### The volume per atom of GaAlSb2 (Cm) versus the share of Sb replaced by P, and where it meets the target

Using LDA in SIESTA 5.4.2, I searched for the share of Sb replaced by P at which GaAlSb2 (Cm) has a volume per atom of 21.774 Å³, within 0.400 Å³. Runs were only possible at 0, 25, 50, 75 and 100 %, so the answer is limited to those points.

The first run, at 25 %, gives 26.152 Å³. To see which way to go from a value that is too high, a second run at 0 % is needed. It gives 28.477 Å³. A straight line through the last two runs reaches the target at about 72 %. The nearest available setting is 75 %, which gives 21.952 Å³. With that, the target is met within tolerance and no further runs are needed.